We now ask which of 9 crystals that contain scandium has a volume per atom of 28.3 Å³, within 0.5 Å³, calculating the volume per atom for one candidate at a time with r2SCAN in VASP 6.6.1.

For each candidate the mean atomic mass is already known, as the following table shows.

```
candidate    structure  mean atomic mass (u)
Cs3Sc2Br9     P6_3/mmc                    86
ScF3         ReO3 type                    25
ScB        zinc blende                    28
ScSi         rock salt                    37
ScBi2      cubic Laves                   154
Sc2Al             Immm                    39
ScGa         rock salt                    57
ScAl2      cubic Laves                    33
Sc3ReBi          Pm-3m                   106
```

Earlier results for crystals that contain scandium show that those with a higher mean atomic mass mostly have a larger volume per atom, and this guides our choice among the candidates. The search opens with Sc2Al, whose calculated volume per atom is 22.9 Å³. To raise the result, a candidate with a higher mean atomic mass is selected: ScGa (57 u), giving 21.5 Å³. Contrary to the rule of thumb, ScGa took us further from the target, which shows that the mean atomic mass does not decide everything. The search goes on. Since the value is too low, the search turns to a higher mean atomic mass, choosing Sc3ReBi (106 u). It gives 28.6 Å³. This crystal thus meets the target of 28.3 Å³ within the tolerance, and the search is complete after three runs.